We want a density of 11.471 g/cm³ for TaAl2Ir (I-4m2), within 0.008 g/cm³. The setting to change is the strain along [110] under uniaxial stress. All runs are MACE-MPA-0 calculations in MACE 0.3.16. We can only run the calculation at -2.4, -1.2, 0, +1.2 and +2.4 %. No other settings are available.

We begin with 0 % and obtain 11.554 g/cm³. With the value too high, and knowing that stretching a crystal usually lowers its density, we choose +1.2 %. This run gives 11.513 g/cm³. By a straight line through the last two runs, the target lies near +2.4 %. The nearest setting is +2.4 %. It yields 11.476 g/cm³. It is within the tolerance. So three runs were enough to reach the target.